To find the crystal among 11 point defects in crystals that contain tungsten whose substitution energy is 4.847 eV, within 0.090 eV, the candidates were calculated one by one with UPET at the PET-OMAD-S+D3(BJ) level.

From earlier calculations, the change in volume per atom is available for every candidate, as shown in the following table.

| candidate | crystal structure | defect | change in volume (%) |
|---|---|---|---|
| WMoS4 | R3m | In-doped, cell of 24 atoms | 2.9 |
| WMo3S8 | Pmm2 | As-doped, cell of 24 atoms | 0.6 |
| WS2 | P6_3/mmc | Te-doped, cell of 24 atoms | 3.4 |
| WTeSe | P-6m2 | Bi-doped, cell of 24 atoms | 1.9 |
| WSeS | P-6m2 | V-doped, cell of 24 atoms | −0.9 |
| W4SeS7 | P3m1 | As-doped, cell of 48 atoms | −0.1 |
| W3MoS8 | Imm2 | V-doped, cell of 24 atoms | −0.9 |
| WMoSe4 | P-6m2 | S-doped, cell of 24 atoms | −0.7 |
| W4Se5S3 | P3m1 | Br-doped, cell of 36 atoms | 0.9 |
| WMoSeS3 | Pm | Br-doped, cell of 24 atoms | 0.2 |
| WMoTe2Se2 | P3m1 | I-doped, cell of 24 atoms | 1.9 |

Earlier results for point defects in crystals that contain tungsten show that those with a larger change in volume per atom mostly also have a higher substitution energy, and this trend was used to guide the choice of candidates.

1. Starting with Br-doped W4Se5S3, the substitution energy comes out as 1.349 eV.
2. Because the last result is too low, In-doped WMoS4 was taken next, as its change in volume per atom of 2.9 % is larger, and the calculation gives 4.881 eV.

Since this result lies within the tolerance, this crystal is the one being looked for, and the search was complete after two runs.